Finding the biaxial strain in the (0001) plane at which MgZnTe2 (P3m1) reaches a target band gap

The question is which biaxial strain in the (0001) plane gives MgZnTe2 (P3m1) a band gap of 2.281 eV, with a tolerance of 0.020 eV. HSE06@PBE calculations in GPAW settle it. The structures used here had earlier been relaxed with PBEsol. The choice is limited to -2.4, -1.2, 0, +1.2 and +2.4 %, since calculations are possible at these settings and at no others.

First, +1.2 %: the run gives 2.193 eV.

The value is too low. One run gives no direction, so the next run is at +2.4 %, giving 2.034 eV.

By a straight line through the last two runs, the target lies at about +0.5 %. Taking the nearest setting, 0 %, the result is 2.270 eV.

That result is within the tolerance, and the search stops after three runs.